### SiGe (Pmma): band gap against thickness of a hydrogen-capped film with (001) faces

The question is what thickness of a hydrogen-capped film with (001) faces brings the band gap of SiGe (Pmma) to 0.602 eV, give or take 0.050 eV. It is settled by LDA calculations in VASP. Relaxation of the structures was done first, with PBEsol. No setting other than 5.5, 11.1, 16.6 and 22.2 Å can be run.

At 5.5 Å, the first calculation gives 1.752 eV. 16.6 Å comes next and gives 0.698 eV. The opening run, made at the end of the range, came out too high, which left only one direction to search.

Closer, but not there yet. Going on to 22.2 Å gives 0.583 eV. That is within the tolerance, so the search ends here.

The runs so far, listed in the order in which they were carried out.

<table>
<tr><th>thickness (Å)</th><th>band gap (eV)</th></tr>
<tr><td>5.5</td><td>1.752</td></tr>
<tr><td>16.6</td><td>0.698</td></tr>
<tr><td>22.2</td><td>0.583</td></tr>
</table>